This section seeks the biaxial strain in the (001) plane that brings the density of LiV2O4 (spinel) to 4.13 g/cm³ within 0.01 g/cm³, using a series of r2SCAN calculations in VASP. The set of settings at which calculations were possible is limited to -1.5, -0.75, 0, +0.75 and +1.5 %.

At +0.75 %, the initial run yields 4.10 g/cm³. At this stage the result is too low. It is known that stretching a crystal usually lowers its density, and the search therefore moves to -0.75 %. This setting gives 4.17 g/cm³. The last two results, joined by a straight line, indicate a setting of about +0.11 %. The next run uses the closest available value, 0 %, and gives 4.13 g/cm³. The target is thus reached within the tolerance, and the search ends here.